Calculations with PBEsol, run in Quantum ESPRESSO 7.5, are made one candidate at a time to find which of 12 crystals that contain oxygen reaches a shear modulus of 65 GPa, within 3 GPa.

The volume per atom of each candidate is known from earlier calculations and is listed below.

| candidate | volume per atom (Å³) |
|---|---|
| BaSb2O6 (P-31m) | 15.891 |
| Sc2TaNbO8 (Immm) | 11.765 |
| SrZnO2 (R-3m) | 18.424 |
| BNO4 (I-4) | 8.044 |
| KNa3O2 (Pn-3m) | 16.212 |
| BaSrZr2O6 (Pmm2) | 14.368 |
| InAgO2 (R-3m) | 14.573 |
| Sr2CaO3 (P-3m1) | 15.642 |
| Ca2MgSO6 (Fm-3m) | 9.852 |
| Mg2ZnO3 (I4/mmm) | 9.488 |
| HfSnO3 (cubic perovskite) | 13.833 |
| ScInSi2O7 (C2) | 11.731 |

For crystals that contain oxygen, earlier results suggest that the volume per atom and the shear modulus tend to move in opposite directions. Candidates with a larger volume per atom are therefore expected to have a lower shear modulus. For HfSnO3, the first candidate, the calculated shear modulus is 86 GPa. The result lies above the target. The next candidate therefore has a larger volume per atom: Sr2CaO3, at 15.642 Å³, which gives 64 GPa. That matches the target of 65 GPa, so this is the crystal that was sought.